Calculations with PET-MAD-S 1.6, run in UPET, are used to find the biaxial strain in the (001) plane at which YScSi2O7 (C2) has a volume per atom of 12.440 Å³ to within 0.020 Å³. The choice of setting is confined to 0, +1.2, +2.4 and +3.6 %.

The search starts at +3.6 %, which gives 12.568 Å³. The value so far is too high. Since stretching a crystal usually gives it more volume, the next setting is +2.4 %, which gives 12.439 Å³. The result is close enough to the target, and no further runs are needed.